### Finding the pressure that gives AlBN2 (Amm2) a chosen effective hole mass

Goal: find the pressure at which the effective hole mass of AlBN2 (Amm2) equals 1.127 mₑ to within 0.002 mₑ. Method: optB88-vdW calculations in SIESTA 5.4.2. Before these calculations, the structures had been relaxed with rev-vdW-DF2, which is a different method. For this question, the set of allowed settings is fixed: 0, 1, 2 and 3 GPa.

Run 1 is at 0 GPa and gives 1.213 mₑ. The result of the first run, made at the edge of the range of settings, was above the target. This leaves settings on one side only. Of these, 2 GPa is run next, with the result 1.127 mₑ. The value is close enough to the target of 1.127 mₑ, so no further run is needed.